Finding the biaxial strain in the (100) plane that gives HfPtS4 (P2/m) a target volume per atom

We look for the biaxial strain in the (100) plane at which HfPtS4 (P2/m) has a volume per atom of 21.664 Å³, within 0.050 Å³, and run rVV10 calculations in Quantum ESPRESSO to find it. A run is possible at -1.5, 0, +1.5 and +3 %, and at no setting in between or beyond.

The first run, at 0 %, gives 21.050 Å³. Because the value is too low and stretching a crystal usually gives it more volume, the search chooses +1.5 % next. That run returns 21.377 Å³.

From a linear estimate through the last two points, the target lies near +2.8 %. We take +3 %, the nearest setting, and get 21.676 Å³. This lies within the tolerance, so the search stops.